Among 11 crystals of space group P4/nmm that contain fluorine, we looked for a band gap of 4.72 eV, within 0.20 eV. The band gap was computed with PBE in FLEUR for one candidate at a time. Structural relaxation had been done with PBEsol before these calculations. The known mean atomic mass of every candidate is listed below.

```json
[
  {"candidate": "BaCdPF", "mean atomic mass (u)": 74.9},
  {"candidate": "LaOF", "mean atomic mass (u)": 58.0},
  {"candidate": "SrCdAsF", "mean atomic mass (u)": 73.5},
  {"candidate": "BaIF", "mean atomic mass (u)": 94.4},
  {"candidate": "CaClF", "mean atomic mass (u)": 31.5},
  {"candidate": "BaClF", "mean atomic mass (u)": 63.9},
  {"candidate": "CaBrF", "mean atomic mass (u)": 46.3},
  {"candidate": "PbClF", "mean atomic mass (u)": 87.2},
  {"candidate": "CaIF", "mean atomic mass (u)": 62.0},
  {"candidate": "BaCuTeF", "mean atomic mass (u)": 86.9},
  {"candidate": "BaLiTeF", "mean atomic mass (u)": 72.7}
]
```

The choice of candidates followed a trend from earlier results for crystals of space group P4/nmm that contain fluorine. In these, the band gap mostly falls as the mean atomic mass rises.

The first candidate is CaIF. Its band gap is 4.12 eV.

The result falls short of the target. LaOF, with its lower mean atomic mass of 58.0 u, gives 4.69 eV.

It is therefore the crystal we were looking for. The search took two runs.